**On the strain along [010] under uniaxial stress at which NaY2ScS4 (C2/m) attains a set mean nearest-neighbour distance**

For NaY2ScS4 (C2/m), the strain along [010] under uniaxial stress is varied until the mean nearest-neighbour distance equals 2.6954 Å within 0.0007 Å. All runs use PET-MAD-S 1.6 in UPET 0.3.1. Only the settings -3, -1.5, 0, +1.5 and +3 % can be used for runs.

The search begins at 0 %, which gives 2.6922 Å.

So far the result is too low. It is known that stretching a crystal usually moves its atoms apart. The next setting was therefore +1.5 %, which gave 2.6953 Å. This is within the tolerance of the target, and the search ends.